**Which share of P replaced by Sb yields the wanted lattice parameter a in In3AsP2 (P3m1)**

At what share of P replaced by Sb does the lattice parameter a of In3AsP2 (P3m1) reach 4.4183 Å, within 0.0200 Å? Calculations with PBE in VASP 6.6.1 answer this. The choice of setting is limited to 0, 25, 50, 75 and 100 %.

The first run, at 0 %, gives 4.2669 Å. The result is too low, and the first run sat at the edge of the range. So only one direction is left. Running 25 % gives 4.3433 Å. Assuming a straight line through the last two runs, the target falls at about 50 %. The nearest setting, 50 %, gives 4.4253 Å. That is within the tolerance, so no further run is needed. Total: three runs.